This section seeks the biaxial strain in the (0001) plane at which Zr6GaSn (P-6m2) attains a mean nearest-neighbour distance of 3.0650 Å, to within 0.0050 Å, using PET-OMat-S as implemented in UPET. Calculations are available only at -3, -2, -1 and 0 %, so the answer can be given only in terms of these settings.

The first run, at −3 %, gives 2.9949 Å.

The present value is too low. Given that stretching a crystal usually moves its atoms apart, the appropriate step is towards −1 %, and the run at that setting returned 3.0534 Å.

Continuing in the same direction, since the last step did not go far enough, the next run at 0 % gives 3.0794 Å.

The search ends without a setting that meets the tolerance. The target of 3.0650 Å lies between the results at the neighbouring settings −1 % and 0 %, yet neither comes close enough, the nearer being −1 % with 3.0534 Å. A straight line between the two results would reach the target at about −0.6 %.

Taken together, the runs of this section appear in the following table in chronological order.

| strain (%) | mean nearest-neighbour distance (Å) |
|---|---|
| −3 | 2.9949 |
| −1 | 3.0534 |
| 0 | 3.0794 |